Sought among 8 crystals of space group P6_3/mmc: a density of states near the Fermi level of 0.31 states/eV per atom, within 0.02 states/eV per atom. Candidates are calculated one at a time with BLYP in Quantum ESPRESSO 7.5.

Candidates and their known mean atomic mass:

```
candidate  mean atomic mass (u)
NbC                        52.5
TaC                        96.5
VC                         31.5
TiMoN2                     43.0
NbMoN2                     54.2
V2GeC                      46.6
TaMoN2                     76.2
AlC                        19.5
```

For crystals of space group P6_3/mmc, earlier results link a higher mean atomic mass mostly to a lower density of states near the Fermi level. The choice of candidates follows this.

For AlC, the first candidate, density of states near the Fermi level is 0.57 states/eV per atom. Above the target, so a higher mean atomic mass is tried next. NbMoN2, at 54.2 u, gives 0.31 states/eV per atom. Close enough to 0.31 states/eV per atom, so this is the crystal sought.